### Dependence of the mean nearest-neighbour distance of TiO2 (I4_1/amd) on the biaxial strain in the (001) plane

A search was made for the biaxial strain in the (001) plane at which the mean nearest-neighbour distance of TiO2 (I4_1/amd) equals 1.9126 Å to within 0.0020 Å, using PET-OMat-S as implemented in UPET 0.3.1. Only the settings -3, -2, -1 and 0 % can be examined, as the runs are restricted to these values.

The search begins at 0 %, where the value is 1.9495 Å. It is known that stretching a crystal usually moves its atoms apart. As the result so far was too high, the search continued with −1 %, yielding 1.9363 Å.

A linear estimate based on the two most recent runs places the target near −2.8 %, so the next calculation is made at −3 %, the closest available setting. It yields 1.9130 Å. This lies within the tolerance, and the search ended there.